# Selecting from crystals of space group P6_3/mmc by transverse speed of sound

Of 10 crystals of space group P6_3/mmc, which reaches a transverse speed of sound of 4.78 km/s (tolerance 0.10 km/s)? Each candidate is calculated in turn with PBEsol in VASP.

Candidates with their known mean atomic mass:

| candidate | mean atomic mass (u) |
|---|---|
| Ti3AlN2 | 33.1 |
| ZrAs | 83.1 |
| Ti3InN2 | 47.7 |
| Pb3BPO3 | 88.9 |
| Nb2AsC | 68.2 |
| Rb3As | 82.8 |
| NbMnC2 | 43.0 |
| LiAuGe | 92.2 |
| Li2CuAs | 38.1 |
| KO | 27.5 |

Earlier results for crystals of space group P6_3/mmc show that a higher mean atomic mass mostly goes with a lower transverse speed of sound. This guides the choice of the next candidate.

For Ti3AlN2, calculated first, the result is 5.35 km/s.

A higher mean atomic mass should lower the result. Candidate NbMnC2 (43.0 u) gives 4.76 km/s.

The target was 4.78 km/s, and this crystal meets it. Search stopped after two runs.